To find the biaxial strain in the (0001) plane for which the mean nearest-neighbour distance of Zn2CdS3 (P3m1) is 2.3549 Å (within 0.0010 Å), I ran a series of PET-MAD-S 1.6 calculations in UPET 0.3.1. Only -2.4, -1.2, 0, +1.2 and +2.4 % can be used as settings.

A first run at 0 % results in 2.3615 Å. The value so far is too high. Since stretching a crystal usually moves its atoms apart, I moved to -1.2 %, which gave 2.3549 Å. The value is within the tolerance, so the search was complete after two runs.